Dependence of the volume per atom of CaTe (rock salt) on pressure

The pressure at which the volume per atom of CaTe (rock salt) reaches 30.5 Å³, within 0.1 Å³, is determined from PBEsol calculations performed with GPAW 26.7.0. No settings other than 0, 0.5, 1 and 1.5 GPa were available for the calculations.

An initial run at 0.5 GPa yields 30.8 Å³. The current value was too high. Given that pressure lowers the volume per atom, a run at 1.5 GPa was carried out, and 30.2 Å³ was found. The target is estimated at roughly 1.00 GPa by a straight line through the last two points. The calculation is performed at the nearest available setting, 1 GPa, giving 30.5 Å³. The target of 30.5 Å³ is thus met within the tolerance, and no further runs were required.

The following table gives all runs described above, in the sequence in which they were carried out.

```
pressure (GPa)  volume per atom (Å³)
0.5                             30.8
1.5                             30.2
1                               30.5
```